The search concerns 14 crystals of two elements, of which one with a Debye temperature of 526.09 K (within 20.00 K) is wanted. Each Debye temperature is calculated separately with vdW-DF-cx in SIESTA 5.4.2. The candidates are listed below together with their mean nearest-neighbour distance, taken from earlier calculations.

| candidate | structure | mean nearest-neighbour distance (Å) |
|---|---|---|
| ScGa3 | Cu3Au type | 2.889 |
| ZrO2 | P4_2/nmc | 2.086 |
| TiO2 | rutile | 1.951 |
| HfIr3 | Cu3Au type | 2.783 |
| Cd6Mo | Fm-3m | 2.963 |
| ScN | rock salt | 2.241 |
| SeS | C2 | 2.334 |
| ReMo2 | Fmmm | 2.698 |
| YPt3 | Cu3Au type | 2.882 |
| GeS2 | I-42d | 2.272 |
| Si3Sn | P-4m2 | 2.456 |
| Rh2Sb | antifluorite | 2.613 |
| Si3Ge | P-4m2 | 2.392 |
| ScIn3 | Cu3Au type | 3.168 |

Earlier results for crystals of two elements show that a larger mean nearest-neighbour distance mostly goes with a lower Debye temperature. This is used to guide the choice.

As the first candidate, ScIn3 is calculated, and its Debye temperature comes out as 224.89 K.

As the value is too low, Rh2Sb is calculated next, its mean nearest-neighbour distance being smaller at 2.613 Å. The result is 273.35 K.

This is too low, so a crystal with a smaller mean nearest-neighbour distance is taken next: ZrO2, with 2.086 Å. It gives 553.15 K.

A mean nearest-neighbour distance of about 2.137 Å is estimated for the target by a straight line through the last two points. ScN, with 2.241 Å, comes nearest and yields 902.93 K.

For ScN, the value departs from the target against expectation. Evidently more than the mean nearest-neighbour distance matters, and further candidates are calculated. As the value is too high, Si3Sn is calculated next, its mean nearest-neighbour distance being larger at 2.456 Å. The result is 406.01 K.

From a linear estimate through the last two results, the target corresponds to a mean nearest-neighbour distance of about 2.404 Å. The closest remaining candidate is Si3Ge, with 2.392 Å, which yields 512.12 K.

The target value of 526.09 K is reached with this crystal, after six runs in total.